**Finding a crystal with a chosen volume per atom among crystals that contain nickel**

In this example we had 13 crystals that contain nickel and wanted to find one with a volume per atom of 23.32 Å³, within 0.50 Å³. We calculated the volume per atom with PBE in VASP, one candidate at a time. For every candidate, the mean atomic mass was known in advance. It is given in the table below.

| candidate | structure | mean atomic mass (u) |
|---|---|---|
| GaNi3N | Pm-3m | 52 |
| InNiCuPd | F-43m | 86 |
| Al2NiAg | P2/m | 55 |
| NiO2 | Fd-3m | 30 |
| Nd4Ni3Si | R32 | 98 |
| CoNi2Ir3Si3 | P3m1 | 93 |
| MnNiAs2 | P-3m1 | 66 |
| Al3NiW | I4mm | 65 |
| V2Ni12P7 | P-6 | 49 |
| La2Ga5Ni5 | Amm2 | 77 |
| Ni3Pt5Si3Ge | Pm | 109 |
| HoNiSn4 | Cmmm | 116 |
| Mg2Ni3B | P4_332 | 39 |

Our choice was guided by earlier results for crystals that contain nickel. In those, a higher mean atomic mass had mostly come with a larger volume per atom.

The search started with Al3NiW. The calculation gave 14.24 Å³. Too low. We moved to a crystal with a higher mean atomic mass and chose Ni3Pt5Si3Ge, at 109 u. Its result was 14.27 Å³. We were below the target. Following the rule of thumb, we tried HoNiSn4, whose mean atomic mass of 116 u is higher. The result was 23.51 Å³. This was the crystal we had been looking for, so the search stopped here.